## Finding a crystal with a given minimum optical phonon frequency among crystals of space group R3m

We look for a crystal with a minimum optical phonon frequency of 38 cm⁻¹, allowing 1 cm⁻¹. There are 11 candidates, all crystals of space group R3m. The calculations use PBEsol+D3 in SIESTA 5.4.2, one candidate at a time.

For every candidate, the mean atomic mass is already available:

```
candidate  mean atomic mass (u)
GaInAs2                    83.6
BiSbSe3                   113.5
Al2SeS                     41.2
BiSbTe3                   142.7
Ga2SeS                     62.6
InBiTeSe2                 121.9
AlTlAsP                    84.3
Al2TeSe                    65.1
SiSnC2                     42.7
InAlSb2                    96.3
BiSbS3                     85.4
```

The rule for crystals of space group R3m is simple. A higher mean atomic mass mostly comes with a lower minimum optical phonon frequency. So mean atomic mass guides the search.

GaInAs2 is calculated first. Its minimum optical phonon frequency is 44 cm⁻¹.

This is too high, so we need a higher mean atomic mass. BiSbS3 has 85.4 u. Its result is 57 cm⁻¹.

BiSbS3 went the wrong way, against the rule of thumb. The mean atomic mass alone does not decide the result. We continue. We are above the target and move to InAlSb2, whose mean atomic mass of 96.3 u is higher. This gives 38 cm⁻¹.

This is the crystal we were looking for.